Target volume per atom in crystals of 5 elements

Which of 12 crystals of 5 elements has a volume per atom of 10.377 Å³, within 0.800 Å³? We calculate the volume per atom for one candidate at a time with PET-OMat-S in UPET 0.3.1. Each candidate's mean atomic mass is already known. It is listed below.

| candidate | structure | mean atomic mass (u) |
|---|---|---|
| Ta2Nb2WMoN6 | P-6 | 76 |
| ZnBe2CdTe3Se | Cm | 82 |
| Lu2Fe3NiB4C2 | C222 | 54 |
| HfTa2W2MoC6 | Pm | 90 |
| KEuHfWO6 | F-43m | 65 |
| Al5Ga2InAs6P2 | Pm | 56 |
| CuAgHgSiTe4 | I-4 | 114 |
| Al3Ga4InSbAs7 | Pm | 70 |
| MnCoNi4Pt2Mo8 | I4/mmm | 94 |
| Ag2As2Te2SeS3 | Cm | 80 |
| Li8V2SbAsO12 | C2 | 23 |
| Ba2SrCaLi4Bi4 | C2/m | 106 |

Among crystals of 5 elements, a higher mean atomic mass mostly goes with a larger volume per atom. Earlier results show this, and the search uses it.

First we calculate Ba2SrCaLi4Bi4. The volume per atom is 30.806 Å³.

Above the target, so we move to a lower mean atomic mass. Lu2Fe3NiB4C2 has 54 u and gives 10.695 Å³.

This is the one that was looked for. The search stops after two runs.